For Rb2PbO3 (Cmc2_1), the biaxial strain in the (001) plane is sought at which the volume per atom equals 19.901 Å³ to within 0.050 Å³. The calculations employ PET-MAD-S 1.6 and were run in UPET. The available settings are limited to -3, -2, -1 and 0 %, and calculations at intermediate values are not possible.

The initial run was made at 0 % and produced 20.511 Å³. Because stretching a crystal usually gives it more volume, a value that is too high indicates which side of the range to pursue. The run at −2 % was chosen on that basis and yields 19.870 Å³. This value agrees with the target of 19.901 Å³ within the tolerance, and the search ends here. If the runs are interpolated, 19.901 Å³ exactly is expected at approximately −1.90 %.